**Selecting among crystals of space group I-4 by minimum direct gap**

Calculations with MS2 in GPAW 26.7.0 are used to search 12 crystals of space group I-4 for one with a minimum direct gap of 0.93 eV, within 0.20 eV. Only one candidate is calculated at a time. Earlier calculations provide the mean nearest-neighbour distance for every candidate, as given in the following table.

| candidate | mean nearest-neighbour distance (Å) |
|---|---|
| GeSnSe4 | 2.39 |
| BeSO4 | 1.50 |
| AlGaAg2S4 | 2.34 |
| Al4SeC2S | 2.08 |
| AlGaAg2Se4 | 2.46 |
| MgSO4 | 1.56 |
| ZnSO4 | 1.56 |
| Ga4SeC2S | 2.12 |
| BAsO4 | 1.51 |
| AlGaAg2Te4 | 2.66 |
| CdSO4 | 1.60 |
| In4SeC2S | 2.30 |

Earlier results for crystals of space group I-4 show a tendency for a larger mean nearest-neighbour distance to go with a smaller minimum direct gap, and this tendency guides the search. The search is begun with GeSnSe4, for which 1.91 eV is obtained. The value lies above the target. A candidate with a larger mean nearest-neighbour distance is therefore needed, and AlGaAg2Te4, with 2.66 Å, is calculated, giving 1.04 eV. This crystal meets the target within the tolerance, and no further candidates are examined after two runs.